The aim is a volume per atom of 17.96 Å³ for Sr2Cu3Br2O4 (I4/mmm), within 0.01 Å³, and the setting to vary is the strain along [001] under uniaxial stress. Each run is a PBEsol calculation in VASP 6.6.1. The runs I have available cover -1, -0.5, 0, +0.5 and +1 % and nothing in between.

Starting at 0 %, I find 18.03 Å³. Since the value is too high and stretching a crystal usually gives it more volume, I shift to -1 %. The result there is 17.89 Å³. A straight line through the last two runs reaches the target at about -0.50 %. The nearest setting available is -0.5 %, which gives 17.96 Å³. That is within the tolerance, so I stop here.